**The share of Sc replaced by Al at which YSc5N6 (P2/m) reaches a target volume per atom**

For YSc5N6 (P2/m), we search for the share of Sc replaced by Al that brings the volume per atom to 11.68 Å³. A result within 0.10 Å³ counts as a match. The method is PBEsol, and the program is VASP. The runs are limited to 0, 40, 60, 80 and 100 %.

We begin with a run at 100 %. It gives 9.37 Å³. The search started at one end of the range, and the result was too low. That leaves only the settings on one side. I chose 80 % for the next run. The result was 9.94 Å³.

A linear estimate from the last two runs gives about 19 %. The closest setting we have is 0 %. The run there gives 11.71 Å³. So the target of 11.68 Å³ is met within the tolerance. It took three runs.